## Looking among crystals of space group I4/m for a given effective hole mass

Among 12 crystals of space group I4/m, we look for one with an effective hole mass of 0.65 mₑ, to within 0.08 mₑ. Each candidate is calculated in turn with PBEsol, using Quantum ESPRESSO 7.5.

The table below gives the minimum direct gap of the candidates, as found in earlier calculations.

| candidate | minimum direct gap (eV) |
|---|---|
| CsScTl2F6 | 4.2 |
| Sc4InN5 | 1.4 |
| B2Te5 | 0.9 |
| Ba2WPbO6 | 2.0 |
| ZnGa2GeO6 | 0.5 |
| Sc4GaN5 | 1.3 |
| SrTiO3 | 3.0 |
| Sr2ZrHfO6 | 4.0 |
| La2ScAlO6 | 3.5 |
| ZrTiPb2O6 | 2.2 |
| In2Te5 | 0.8 |
| TaInPb2O6 | 2.4 |

Among crystals of space group I4/m, a larger minimum direct gap has mostly gone with a larger effective hole mass in earlier results. We use this to decide which candidate to try. We start with Sc4GaN5, which gives 0.39 mₑ. Since the value is too low, we pick a candidate with a larger minimum direct gap. That is Sc4InN5, at 1.4 eV, which yields 0.44 mₑ. Too low. The next candidate, Ba2WPbO6, has a larger minimum direct gap of 2.0 eV and gives 0.41 mₑ. The result for Ba2WPbO6 went against the rule of thumb, away from the target. This shows the minimum direct gap is not the whole story, and the search continues. We are below the target, so we move to a larger minimum direct gap and take TaInPb2O6 (2.4 eV). The result is 0.95 mₑ. Treating the last two results as lying on a straight line, we expect the target near a minimum direct gap of 2.2 eV. We take ZrTiPb2O6, whose minimum direct gap of 2.2 eV is closest, and get 0.66 mₑ. This crystal satisfies the requirement, and we can stop after five runs.